Out of 10 crystals that contain tantalum, we want the one with a volume per atom of 15.21 Å³, within 0.20 Å³. Calculations use PBE in SIESTA and treat one candidate at a time.

For each candidate we already have the mean atomic mass, which is shown here.

| candidate | mean atomic mass (u) |
|---|---|
| TaSi5SnC5 (Cm) | 42 |
| TaV2 (cubic Laves) | 94 |
| TaAlO4 (Cmc2_1) | 45 |
| TaPO4 (Cmcm) | 46 |
| Sr2TaAlO6 (P4/mmm) | 48 |
| Ti2TaPd3Si3 (Amm2) | 76 |
| Zr2HfTaN4 (P4mm) | 75 |
| TiTaMo2 (Heusler) | 105 |
| NaLiTa2O6 (Cmmm) | 49 |
| TaNbSi2Ge2 (Cm) | 79 |

Among crystals that contain tantalum, a higher mean atomic mass has so far mostly gone with a larger volume per atom. This guides the choice of the next candidate. Our first candidate, TaSi5SnC5, gives 13.14 Å³. With the value too low, the next choice is Ti2TaPd3Si3, which has a higher mean atomic mass of 76 u and gives 15.14 Å³. After two runs, Ti2TaPd3Si3 gives 15.14 Å³ and meets the target, so we stop.